The biaxial strain in the (001) plane is sought at which SiC (zinc blende) has a birefringence of -0.0005, within 0.0010, using calculations with PBEsol in VASP 6.6.1. Runs could be performed at -0.5, 0, +0.5 and +1 % and at no other settings.

At +1 %, the first run yields -0.0131.

The first run, at the extreme end of the available settings, gives a value below the target, so only the settings on one side remain. The next is 0 %, which gives 0.0000.

This is close enough to the target, and two runs suffice.